For WN (WC type), at which pressure does the mean nearest-neighbour distance come to 2.179 Å within 0.001 Å? This is settled by PET-MAD-S 1.6 calculations in UPET. Runs can only be done at 0, 4, 8 and 16 GPa. Nothing in between is available.

Starting at 0 GPa, the result is 2.187 Å. Current result too high. Physically, pressure usually brings the atoms closer together. That points towards 8 GPa, which returns 2.172 Å.

On a straight line through the last two results, the target would lie at about 4.3 GPa. The nearest setting to hand is 4 GPa. It gives 2.179 Å. Inside the tolerance, so no further runs are needed. Three runs in all.

Full list of runs, earliest at the top:

```
pressure (GPa)  mean nearest-neighbour distance (Å)
0                                             2.187
8                                             2.172
4                                             2.179
```